Selecting among crystals that contain aluminium by bulk modulus

Here the aim is to find, among 16 crystals that contain aluminium, one with a bulk modulus of 145.88 GPa, within 7.00 GPa. The calculations use PET-MAD-S 1.6+D3(BJ) in UPET and cover one candidate at a time.

For each candidate, the mean nearest-neighbour distance is already known from earlier calculations. The following table gives these values.

```
candidate          mean nearest-neighbour distance (Å)
Al2B3As2P3 (Cm)                                  2.078
Al4SbAsP2 (Pmm2)                                 2.429
AlGa2P3 (P3m1)                                   2.351
YSc2Al2N5 (R-3m)                                 2.164
AlIn2AsP2 (Cm)                                   2.451
AlIn3Sb2P2 (C2)                                  2.551
Al4GaAs5 (Imm2)                                  2.445
AlGa3P2N2 (Cm)                                   2.039
AlGaInSb3 (P3m1)                                 2.676
AlIn7S8 (Cm)                                     2.473
YAlN2 (P4/mmm)                                   2.280
V3Al3N8 (R-3m)                                   1.860
Sc2AlIn3N6 (Cm)                                  2.020
YSc4Al4GaN10 (C2)                                2.080
Al2PN (Pmc2_1)                                   2.024
LiZrAlPd (F-43m)                                 2.728
```

Among crystals that contain aluminium, the mean nearest-neighbour distance and the bulk modulus mostly move in opposite directions. So a larger mean nearest-neighbour distance points to a lower bulk modulus. This guides the next choice.

The first candidate is Al2B3As2P3. Its bulk modulus comes out as 107.04 GPa. The value is too low. So the search moves to a smaller mean nearest-neighbour distance. The next candidate is V3Al3N8 (1.860 Å), which gives 226.57 GPa. A linear estimate from the last two results places the target near a mean nearest-neighbour distance of 2.007 Å. The closest remaining candidate is Sc2AlIn3N6 (2.020 Å). It gives 150.50 GPa. The value is close enough to 145.88 GPa. This crystal is therefore the answer.